Crystals that contain sodium: screening by minimum direct gap

Which of these 12 crystals that contain sodium reaches a minimum direct gap of 6.91 eV within 0.30 eV? Running them in turn with G0W0@PBE in VASP. Note on geometry. Relaxed earlier with PBE, a different method. Known mean atomic mass for each candidate:

| candidate | mean atomic mass (u) |
|---|---|
| NaNbO3 (R3m) | 32.8 |
| NaLiSe2 (P6_3/mmc) | 47.0 |
| NaLiTa2O6 (Cmmm) | 48.8 |
| Na3BrO (Pm-3m) | 33.0 |
| NaNbBi2O6 (P4mm) | 63.0 |
| Na2Se (P6_3/mmc) | 41.7 |
| Na2Te (antifluorite) | 57.9 |
| Na2H2SO (Pm) | 16.0 |
| NaLi7O4 (P-43m) | 11.3 |
| NaS (P6_3/mmc) | 27.5 |
| Na2TiF6 (P-3m1) | 23.1 |
| NaAsF6 (R-3) | 26.5 |

Among crystals that contain sodium, earlier results link a higher mean atomic mass to a smaller minimum direct gap in most cases. The choice follows this. Began with NaLiSe2, which gives 1.58 eV. Too low a result points to a lower mean atomic mass, and Na2H2SO, at 16.0 u, is calculated next, yielding 5.33 eV. This is below the target, so a crystal with a lower mean atomic mass is next: NaLi7O4, with 11.3 u. It gives 6.70 eV. The crystal we looked for is found. The search ends.